**Candidates with a given density from crystals of space group R-3m**

This section looks for a crystal among 11 crystals of space group R-3m whose density is 6.16 g/cm³, within 0.30 g/cm³. Candidates are calculated one after another with PBEsol in the unnamed plane-wave code.

Known values of mean atomic mass for all candidates are listed here.

| candidate | mean atomic mass (u) |
|---|---|
| Hf4NbN5 | 87.7 |
| CrWN2 | 66.0 |
| LiRhO2 | 35.5 |
| VB2 | 24.2 |
| AlAg | 67.4 |
| CuMo | 79.7 |
| TiW2B6 | 53.4 |
| Y3Sc4N7 | 38.9 |
| Al4CuPt | 61.1 |
| Pt3Ru2 | 157.5 |
| Pb4SeS3 | 125.5 |

Earlier results for crystals of space group R-3m show that those with a higher mean atomic mass mostly have a higher density. This guides the choice of candidates.

Starting with Pb4SeS3, the calculation gives 7.91 g/cm³.

With the result too high, Hf4NbN5 follows, having a lower mean atomic mass of 87.7 u. It gives 12.97 g/cm³.

The result for Hf4NbN5 moved away from the target, against the rule of thumb, so mean atomic mass is not all that counts. The search goes on. Since the value is above the target, a candidate with a lower mean atomic mass is chosen: LiRhO2, at 35.5 u. Its result is 6.32 g/cm³.

This is the crystal that was looked for, so the search ends here.